Screening tin vacancies by defect formation energy: a guide for beginners

Here we search among 13 tin vacancies for a crystal with a defect formation energy of 2.06 eV, give or take 0.40 eV. Each candidate is calculated separately with PET-OMat-S+D3(BJ) in UPET. We can draw on earlier calculations here, since they give the outward shift of the neighbours of every candidate. The table that follows summarizes them.

```
candidate,crystal structure,defect,mean outward shift of neighbours (Å)
SnO2,P4_2/mnm,"Sn vacancy, cell of 23 atoms",0.06
PtSnS4,P-3m1,"Sn vacancy, cell of 23 atoms",-0.04
ZrHfSnSe6,P3m1,"Sn vacancy, cell of 35 atoms",-0.07
TiSn3Se4S4,P3m1,"Sn vacancy (site 1 of 3), cell of 47 atoms",-0.05
Sn4Se7S,Pm,"Sn vacancy (site 1 of 4), cell of 23 atoms",-0.40
Si2SnC3,Cm,"Sn vacancy (site 2 of 2), cell of 23 atoms",0.02
NaSnSb,P6_3mc,"Sn vacancy, cell of 23 atoms",-0.53
HfSiGe2Sn4O16,Fmmm,"Sn vacancy (site 1 of 2), cell of 23 atoms",0.04
ZrSn2S6,C2/m,"Sn vacancy, cell of 26 atoms",0.14
Si2GeSn3N8,Pm,"Sn vacancy (site 2 of 3), cell of 27 atoms",0.03
SnPb2I6,P-3m1,"Sn vacancy, cell of 35 atoms",-0.04
Sn3Se4S2,P3m1,"Sn vacancy (site 3 of 3), cell of 35 atoms",-0.26
SnSe2,–,"Sn vacancy, sheet, cell of 35 atoms",-0.29
```

For tin vacancies, earlier results suggest that a larger outward shift of the neighbours usually goes together with a higher defect formation energy. This gives us a useful hint about which candidate to try next.

A first calculation for the Sn vacancy in PtSnS4 gives 3.63 eV. The result is too high. Following our rule, we turn to the Sn vacancy in TiSn3Se4S4, which has a smaller outward shift of the neighbours of -0.05 Å, and obtain 2.91 eV. This is too high, so we next try a crystal with a smaller outward shift of the neighbours: the Sn vacancy in ZrHfSnSe6, whose outward shift of the neighbours is -0.07 Å. It gives 4.59 eV. The rule of thumb did not work for the Sn vacancy in ZrHfSnSe6, whose result lies further from the target. The outward shift of the neighbours is evidently not the whole story, and we keep searching. Since the result is too high, the next candidate should have a smaller outward shift of the neighbours. The Sn vacancy in SnSe2, at -0.29 Å, gives 2.46 eV. The calculation for the Sn vacancy in SnSe2 gives 2.46 eV, which meets the target of 2.06 eV. The search took four runs.